### W4Se5S3 (P3m1): volume per atom as a function of strain along [0001] under uniaxial stress

The aim was to find the strain along [0001] under uniaxial stress at which the volume per atom of W4Se5S3 (P3m1) reached 19.95 Å³, within 0.02 Å³. This was determined by calculations with r2SCAN+D3(BJ) in VASP. The calculations were restricted to 0, +0.75, +1.5 and +2.25 %, and no other settings were available.

Starting at 0 %, the calculation gave a value of 19.53 Å³.
The current value was too low, and because stretching a crystal usually gives it more volume, the search turned to the side this implied. At +1.5 % the result was 19.81 Å³.
A linear estimate from the last two runs placed the target near +2.25 %. The run was made at the closest available setting, +2.25 %, and gave 19.95 Å³.
This met the target of 19.95 Å³ within the tolerance, and no further runs were made.

All runs from the preceding account are collected in the table below, in chronological order.

```
strain (%)  volume per atom (Å³)
0                          19.53
1.5                        19.81
2.25                       19.95
```